The task in this exercise is to find the biaxial strain in the (0001) plane that brings the strain normal to the plane of Hf2Ti2NbC5 (R3m) to -0.92 %, to within 0.09 %, using MACE-MPA-0 as implemented in MACE. Calculations are available only at the following settings: -1.5, -0.75, +0.75 and +1.5 %.

The first run, at -1.5 %, gives 0.93 %. Physics tells us that a crystal that is stretched in a plane usually gets thinner across it. With the current value too high, the search moves to +0.75 %, which gives -0.44 %.

The linear estimate from the last two runs is about +1.54 %. Taking the nearest setting, +1.5 %, we find -0.87 %. Here the result meets the target within the tolerance, and the search is complete after three runs.